Matching a wanted elastic constant C11 within a set of crystals with the cubic Laves structure that contain platinum

This brief records a search among 9 crystals with the cubic Laves structure that contain platinum for an elastic constant C11 of 202.82 GPa (tolerance 3.00 GPa). Each candidate is calculated in turn with UPET 0.3.1 at the PET-OMAD-S level.

The mean nearest-neighbour distance of each candidate is known from earlier calculations and is listed below.

\begin{tabular}{lr}
\hline
candidate & mean nearest-neighbour distance (Å) \\
\hline
MgPt2 & 2.7667 \\
NaPt2 & 2.7960 \\
InPt2 & 2.8056 \\
LiPt2 & 2.7456 \\
Cu2Pt & 2.4967 \\
BaPt2 & 2.9572 \\
LaPt2 & 2.9077 \\
ScPt2 & 2.7747 \\
CdPt2 & 2.7813 \\
\hline
\end{tabular}

Previous calculations on crystals with the cubic Laves structure that contain platinum show that a lower elastic constant C11 is mostly found together with a larger mean nearest-neighbour distance. The next candidate is chosen with this in mind.

The search starts with ScPt2, and the result is 270.51 GPa.

Since the value exceeds the target, the next candidate has a larger mean nearest-neighbour distance. This is BaPt2 (2.9572 Å), which yields 162.03 GPa.

On a linear estimate from the last two results, a mean nearest-neighbour distance of roughly 2.8886 Å is required. The nearest remaining candidate is LaPt2, at 2.9077 Å, which yields 202.72 GPa.

This is the crystal that was sought, and the search ends here.